Which of these 15 crystals of the Cu3Au type reaches a lattice parameter a of 3.785 Å within 0.040 Å? Running them in turn with PBEsol in SIESTA.

Mean atomic mass is already known for every candidate. Listed below.

```
candidate,mean atomic mass (u)
In3Pd,112.7
LaPd3,114.5
LiGa3,54.0
InCu3,76.4
Fe3Ge,60.0
CaPb3,165.4
VRh3,89.9
NaGe3,60.2
Mg3Ni,32.9
AlCo3,50.9
LiIn3,87.8
Ag3Hg,131.1
MgAg3,87.0
Ag3Bi,133.1
MnNi3,57.8
```

Earlier results on crystals of the Cu3Au type: mean atomic mass and lattice parameter a mostly rise together. A higher mean atomic mass usually means a larger lattice parameter a. This guides which candidate to try.

First calculation, MgAg3: 4.083 Å.

Too high. Next comes Fe3Ge, whose mean atomic mass is lower at 60.0 u. Its result is 3.594 Å.

Linear estimate: mean atomic mass near 70.5 u. Nearest remaining candidate is InCu3, at 76.4 u. Got 3.808 Å.

The crystal we looked for is found. The search ends.